The question here is which of 9 crystals that contain niobium has a formation energy of -0.8698 eV/atom, within 0.0300 eV/atom. I calculated the formation energy for one candidate at a time with r2SCAN in GPAW.

For each candidate, the mean nearest-neighbour distance was already available from earlier calculations. These values are as follows.

```
candidate	structure	mean nearest-neighbour distance (Å)
Nb6AlSn	Pm-3	2.6304
Nb3Si	Cu3Au type	2.8707
Nb6AlSb	F4_132	2.6974
TaNbAsP	Imm2	2.5568
Nb2Mo2SeS5	Pm	2.4327
BaNbO3	cubic perovskite	2.2195
TaNbVC2	R3m	2.1415
NbAl	Cmmm	2.8216
Nb2CrMoN2	P4mm	2.1235
```

Among crystals that contain niobium, a larger mean nearest-neighbour distance has mostly gone with a higher formation energy in earlier results. This guided the choice of candidates.

I began with BaNbO3, which gave -3.1062 eV/atom. As the result was below the target, the next candidate needed a larger mean nearest-neighbour distance. Nb3Si, with 2.8707 Å, gave -0.2872 eV/atom. I estimated the required mean nearest-neighbour distance at about 2.7361 Å with a straight line through the last two points. Nb6AlSb, at 2.6974 Å, was the closest match left and gave -0.2910 eV/atom. With the result too high, a smaller mean nearest-neighbour distance was called for, and TaNbAsP (2.5568 Å) came next, giving -0.8961 eV/atom. Its value matches the target of -0.8698 eV/atom within the tolerance, so this is the crystal I was looking for.